## Tuning the volume per atom of LiInTl2F6 (Fm-3m) by varying the strain along [001] under uniaxial stress

The task is to find the strain along [001] under uniaxial stress at which LiInTl2F6 (Fm-3m) has a volume per atom of 16.188 Å³, within 0.005 Å³. For this, calculations are made with vdW-DF2 in SIESTA. Calculations can be run only at the following settings: -1, 0, +1 and +2 %.

A value of 16.256 Å³ is found in the first run, which is made at +1 %. So far the result is too high. It is known that stretching a crystal usually gives it more volume. Accordingly, -1 % is tried next, and 16.187 Å³ is obtained. The difference from the target, 16.188 Å³, is now within the tolerance, so the search can be ended.